Aim: find the biaxial strain in the (001) plane at which Ba2YInSe5 (Cmc2_1) has a volume per atom of 30.69 Å³ (tolerance 0.03 Å³). Method: r2SCAN, run in VASP. Possible settings for the runs: -1, -0.5, 0, +0.5 and +1 % only.

At 0 % the result is 30.39 Å³. The result is too low, and stretching a crystal usually gives it more volume. Moved to +0.5 % accordingly, which gives 30.54 Å³. The last two runs, joined by a straight line, meet the target at roughly +1.00 %. Using +1 %, the nearest available, gives 30.70 Å³. Inside the tolerance, so search finished. Total: three runs.